For WAsBr (single layer), we look for the biaxial strain in its plane that brings the maximum zone-centre phonon frequency without LO shift to 268.9 cm⁻¹, allowing a deviation of 0.5 cm⁻¹, and we do so by running rev-vdW-DF2 calculations in CP2K 2026.2. The calculations, however, can be carried out only at 0, +0.5, +1 and +2 %, so any answer has to come from among these settings.

We begin at +2 %, where the calculation yields 263.5 cm⁻¹.
The first run was made at one end of the range of settings, and its value came out too low. Only settings on one side of it are left to try, so we turn next to +0.5 %, which gives 271.1 cm⁻¹.
By a linear estimate from the last two runs, the target should lie at about +0.93 %. The run at +1 %, the nearest setting available, gives 268.7 cm⁻¹.
The result therefore lies close enough to the target of 268.9 cm⁻¹, and we stop after three runs.